For LiYAgP2 (Pmmm), the aim was to find the strain along [010] under uniaxial stress at which the volume per atom reaches 17.241 Å³, to within 0.007 Å³. The calculations were made with vdW-DF-cx in SIESTA 5.4.2. Only the settings -2, -1, 0, +1 and +2 % can be run, and no values in between.

A first run at -2 % gave a value of 17.193 Å³. With the result too low, I relied on the fact that stretching a crystal usually gives it more volume. That points towards -1 %, which gave 17.212 Å³. That moved in the right direction but fell short, so the next run was further on, at 0 %, giving 17.239 Å³. As this is within the tolerance, no further runs were needed. The search took three runs in total.